Share of Si replaced by Ge and the mean nearest-neighbour distance of HfNiSi (half-Heusler)

At which share of Si replaced by Ge does HfNiSi (half-Heusler) reach a mean nearest-neighbour distance of 2.5098 Å, to within 0.0020 Å? This is settled by MACE-MPA-0 calculations run in MACE. We can run at 0, 25, 50, 75 and 100 %, with nothing in between.

Starting point 0 % yields 2.4970 Å. Since the opening run already used the extreme setting and fell short, the search can only move one way from here. Running 25 % next: 2.4977 Å.

Right direction, too short a step. Moving on to 50 % gives 2.5104 Å. Close enough to 2.5098 Å. Done after three runs.